Finding the right effective electron mass among crystals that contain phosphorus

Among 13 crystals that contain phosphorus, is there one whose effective electron mass comes to 0.236 mₑ, within 0.010 mₑ? The effective electron mass of each candidate is worked out in turn, using PBE+D3(BJ) in CP2K. Earlier calculations already give the band gap of each candidate, as the table below shows.

```json
[
  {"candidate": "Al2SbP (R3m)", "band gap (eV)": 0.41},
  {"candidate": "GaB5P2N4 (Amm2)", "band gap (eV)": 0.98},
  {"candidate": "Al2SbP (P-4m2)", "band gap (eV)": 0.63},
  {"candidate": "Ga2AsP (P3m1)", "band gap (eV)": 0.83},
  {"candidate": "Al2AsP (R3m)", "band gap (eV)": 1.44},
  {"candidate": "In2PI (R3m)", "band gap (eV)": 0.88},
  {"candidate": "B4PN3 (Pmm2)", "band gap (eV)": 1.30},
  {"candidate": "Al4As3P (P-4m2)", "band gap (eV)": 1.41},
  {"candidate": "Al3In5As4P4 (Cm)", "band gap (eV)": 0.59},
  {"candidate": "Al5Sb3AsP (R3m)", "band gap (eV)": 0.36},
  {"candidate": "AlP (R-3m)", "band gap (eV)": 0.68},
  {"candidate": "AlB3P4 (P-6m2)", "band gap (eV)": 0.41},
  {"candidate": "ZnCdP2S6 (C2)", "band gap (eV)": 1.91}
]
```

The choice is guided by what earlier results show for crystals that contain phosphorus: those with a larger band gap mostly also have a larger effective electron mass. First up is Al2SbP (R3m): its effective electron mass comes out at 0.167 mₑ. The result falls short, pointing to a crystal with a larger band gap. We take Al2SbP (P-4m2), at 0.63 eV, and obtain 0.232 mₑ. This crystal is the one the search set out to find.